**Which of the crystals of three elements has the elastic constant C44 we need**

I went looking among 10 crystals of three elements for one with an elastic constant C44 of 73.8 GPa (tolerance 3.0 GPa), running the unnamed code with r2SCAN+rVV10 on one candidate after another.

I already had the formation energy of every candidate from previous calculations, listed below.

```
candidate	formation energy (eV/atom)
SrBi2O6 (P-31m)	-1.55
Ca4Bi2O (I4/mmm)	-1.76
YSc2N3 (P-3m1)	-2.15
In3As2P (P3m1)	-0.35
MnGa2S4 (P-3m1)	-0.97
InBO3 (R-3c)	-2.34
YGa2N3 (P-3m1)	-0.72
BaSnO2 (P4mm)	-2.14
WMoTe4 (P-6m2)	-0.19
Sb2Te2S (R3m)	-0.16
```

Among crystals of three elements, a higher formation energy has mostly gone with a lower elastic constant C44 in earlier results. I let that steer which candidate to try.

I began with Ca4Bi2O and found an elastic constant C44 of 28.5 GPa.

Too low. Next I took InBO3, whose formation energy is lower (-2.34 eV/atom), and got 74.5 GPa.

That makes this the crystal I was after, matching 73.8 GPa closely enough.